At which thickness of a film with (110) faces does the minimum direct gap of AlAgTe2 (I-42d) reach 1.432 eV, within 0.020 eV? We answer this with LDA calculations in GPAW. No setting other than 6.6, 8.8, 11 and 13.2 Å can be sampled.

The first run, at 13.2 Å, gives 1.568 eV. The first run used a setting at one end of the available range and gave a value above the target, so only settings on one side remain. The next run, at 8.8 Å, gives 1.436 eV. This lies within the tolerance, and the search ends after two runs.